**Identifying a crystal with a target Debye temperature among crystals that contain iron**

The task was to identify which of 10 crystals that contain iron has a Debye temperature of 488.5 K within 10.0 K. The Debye temperature was computed successively for individual candidates with PBEsol in the unnamed code.

The following table gives the volume per atom of the candidates, taken from earlier calculations.

| candidate | structure | volume per atom (Å³) |
|---|---|---|
| Fe2Ni4Pt3 | C2/m | 12.30 |
| Fe8Si7Ge | R3 | 10.84 |
| Al3Fe2 | I4/mmm | 12.09 |
| AlFe2Sn | R-3m | 13.03 |
| MnAlFeNi | F-43m | 11.33 |
| FeSb3 | Im-3 | 23.13 |
| TaFeRu2 | Heusler | 14.22 |
| FeCo8 | I4/mmm | 10.52 |
| TaAlFe2 | Heusler | 12.48 |
| Fe2CoPb | F-43m | 13.53 |

The choice of candidates was guided by earlier results for crystals that contain iron, in which a larger volume per atom mostly goes with a lower Debye temperature.

For TaFeRu2, the first candidate, the calculation yields 403.2 K.

With the value below the target, the search moved to Al3Fe2, a crystal with a smaller volume per atom (12.09 Å³), which gives 642.3 K.

Fitting a straight line to the last two points, the target corresponds to a volume per atom near 13.46 Å³. Fe2CoPb, at 13.53 Å³, is the nearest candidate left and yields 286.1 K.

Linear estimation from the two most recent results points to a volume per atom of about 12.71 Å³. Among the remaining crystals, TaAlFe2, with 12.48 Å³, is closest and gave 532.5 K.

A straight line through the two most recent results meets the target at a volume per atom near 12.67 Å³. The nearest remaining candidate, AlFe2Sn with 13.03 Å³, gives 481.7 K.

As this value matches the target within the tolerance, the search ends with this crystal, after five runs in total.